The question is which of 10 crystals that contain sulfur has an effective electron mass within 0.01 mₑ of 0.40 mₑ. LDA calculations in PySCF 2.15.1 are done for one candidate at a time. The geometries were taken from earlier relaxations with r2SCAN.

Earlier calculations provide the band gap for all candidates, as listed below.

```
candidate     structure  band gap (eV)
LiAlS2         P6_3/mmc            1.8
AlCdS2Cl           P2/m            1.0
ZrSO       half-Heusler            1.0
Ag3PS3              R3c            1.1
AlAuS2         P6_3/mmc            1.5
GaTlS2           I4/mcm            0.4
Pb4TeSeS2          Fmm2            0.4
CdPbS2             P3m1            1.0
SrCa2S3           P-3m1            2.4
Ag6AsPS6             R3            1.0
```

Earlier results for crystals that contain sulfur show that those with a larger band gap mostly have a larger effective electron mass. This was used to guide the choice.

The first candidate is GaTlS2, with an effective electron mass of 0.29 mₑ. The value is below the target, and AlCdS2Cl, with a larger band gap of 1.0 eV, is tried next. It gives 0.23 mₑ. The result for AlCdS2Cl moved away from the target, against the rule of thumb. The band gap therefore does not determine the result alone. Because the result is too low, AlAuS2 is calculated next, as its band gap of 1.5 eV is larger. It gives 0.29 mₑ. A straight line through the last two results puts the target at a band gap of about 2.4 eV. Of the crystals left, SrCa2S3 comes nearest, at 2.4 eV, and gives 0.39 mₑ. With this result the search is complete: this crystal is the one required.